Selection by density within a set of crystals that contain oxygen

We look for a crystal among 12 crystals that contain oxygen whose density is 5.9 g/cm³, to within 0.2 g/cm³. Each candidate is calculated in turn, using PBEsol in Quantum ESPRESSO 7.5. The table below lists the mean atomic mass of each candidate, which is already known.

| candidate | structure | mean atomic mass (u) |
|---|---|---|
| CsAgO | I4/mmm | 85.59 |
| In2Au2S3O3 | C2 | 76.78 |
| GaInO3 | R3m | 46.51 |
| KClO4 | P4_2/nmc | 23.09 |
| TaO2 | P4_2/mnm | 70.98 |
| TaMoO4 | P2_1/c | 56.82 |
| YV2BiO8 | I-4m2 | 43.98 |
| BaSrScTaO6 | P4/nmm | 54.69 |
| BaCaRuO4 | I4mm | 48.92 |
| ScIn2Cu3O6 | P-3m1 | 46.77 |
| LiBO2 | I-42d | 12.44 |
| Li2TaAsO6 | R-3 | 36.57 |

Within crystals that contain oxygen, the mean atomic masses and densities from earlier results mostly rise together. A higher mean atomic mass thus points to a higher density. This guides which candidate is tried next.

The calculation for YV2BiO8 comes first. It yields 5.3 g/cm³. Too low, so we move to a higher mean atomic mass. The candidate is ScIn2Cu3O6, at 46.77 u. The calculation yields 5.9 g/cm³. This crystal fulfils the target of 5.9 g/cm³. The search is complete.